Selecting from germanium-doped crystals that contain carbon by substitution energy

The task: find which of 10 germanium-doped crystals that contain carbon reaches a substitution energy of -0.287 eV, within 0.050 eV, calculating one candidate at a time with MACE-MPA-0 in MACE. Known values of distance to the site's neighbours from earlier calculations:

```
candidate  crystal structure                                                                defect  mean distance to neighbours (Å)
Si4SnC5                 P3m1                                            Ge-doped, cell of 30 atoms                             2.01
Ti2SnC              P6_3/mmc  Ge-doped, +1.6% biaxial strain in the (0001) plane, cell of 32 atoms                             3.05
Nb2GaC              P6_3/mmc                                            Ge-doped, cell of 32 atoms                             3.00
Ca3TiBi2C              P-6m2                                            Ge-doped, cell of 28 atoms                             3.47
TiTa2C3                P-3m1                                            Ge-doped, cell of 24 atoms                             2.42
Y3TlC                  Pm-3m                                            Ge-doped, cell of 40 atoms                             3.44
Nb2AsC              P6_3/mmc                                            Ge-doped, cell of 32 atoms                             2.71
Si5SnC6                   Cm                                            Ge-doped, cell of 36 atoms                             2.02
SiSnC2                  P3m1                                            Ge-doped, cell of 36 atoms                             2.05
Ga2Mo2C             P6_3/mmc                                            Ge-doped, cell of 40 atoms                             2.84
```

Among germanium-doped crystals that contain carbon, a larger distance to the site's neighbours mostly goes with lower values of substitution energy, according to earlier results. The search uses this.

1. Calculated first, Ge-doped Si4SnC5 gives 1.182 eV.
2. The value is too high, so Ge-doped Nb2AsC is tried next for its larger distance to the site's neighbours of 2.71 Å. It gives 0.384 eV.
3. A straight line through the last two results puts the target at a distance to the site's neighbours of about 3.30 Å. Of the crystals left, Ge-doped Y3TlC comes nearest (3.44 Å), and it gives -0.316 eV.

This is the crystal that was looked for, and the search ends.